## A target shear modulus among crystals of space group Imm2

This section describes a search over 9 crystals of space group Imm2. The target is a shear modulus of 40 GPa, with a tolerance of 3 GPa, and each shear modulus is computed with SevenNet-0 in SevenNet, one candidate at a time. The candidates and their mean nearest-neighbour distance, as known from earlier calculations, are these:

| candidate | mean nearest-neighbour distance (Å) |
|---|---|
| ZrHfNb2W2 | 2.86 |
| Ga3SbAsP | 2.47 |
| YSc2In2N5 | 2.31 |
| Zr2TaRuO8 | 2.04 |
| TiAu3Pt5 | 2.76 |
| ScGaCu2O4 | 1.90 |
| HfTi2Ni3Sn3 | 2.57 |
| ScTa2AlO8 | 1.97 |
| ScAu7Pt | 2.85 |

In crystals of space group Imm2, as earlier results show, the shear modulus mostly decreases as the mean nearest-neighbour distance becomes larger. This served as our guide in the search.

1. The first candidate is TiAu3Pt5, and its shear modulus comes out as 31 GPa.
2. Since the value is too low, the next choice is HfTi2Ni3Sn3, with a smaller mean nearest-neighbour distance of 2.57 Å. Its result is 40 GPa.

That matches the target of 40 GPa, and the search stops after two runs.